Matching a target longitudinal speed of sound within crystals of three elements

Target: a longitudinal speed of sound of 4.85 km/s, within 0.10 km/s. Candidates: 10 crystals of three elements. I calculate them one by one with PET-OMat-S, in UPET 0.3.1. I start from the mean nearest-neighbour distances calculated earlier for each candidate.

```
candidate         mean nearest-neighbour distance (Å)
Co6NiPt (P-6m2)                                 2.482
TaNbO4 (P-42_1m)                                2.014
In6Sb5As (Cm)                                   2.810
MnNi6Sn (Fm-3m)                                 2.579
SnPbSe2 (R-3m)                                  3.052
TiAlIr (P3m1)                                   2.666
Al4Sb3As (P3m1)                                 2.615
HfTa5C6 (P-3m1)                                 2.243
MgMnS2 (P-4m2)                                  2.436
CrPdPt3 (Cm)                                    2.741
```

I rely on a trend seen in earlier results for crystals of three elements: a larger mean nearest-neighbour distance usually means a lower longitudinal speed of sound.

Starting with TaNbO4: 6.53 km/s. The result is above the target, so the next pick has a larger mean nearest-neighbour distance. That is Co6NiPt, with 2.482 Å, and it gives 5.04 km/s. Linear estimate: the target lies near a mean nearest-neighbour distance of 2.542 Å. The closest remaining candidate is MnNi6Sn (2.579 Å), which gives 5.45 km/s. The rule of thumb fails for MnNi6Sn: its result moved away from the target. The mean nearest-neighbour distance alone is not enough. I continue. Since the result is too high, the next candidate has a larger mean nearest-neighbour distance. I chose CrPdPt3 (2.741 Å), which gives 3.96 km/s. A straight line through the last two results puts the target at a mean nearest-neighbour distance of about 2.644 Å. Of those left, TiAlIr comes nearest, at 2.666 Å. It gives 4.87 km/s. This is the crystal I was looking for.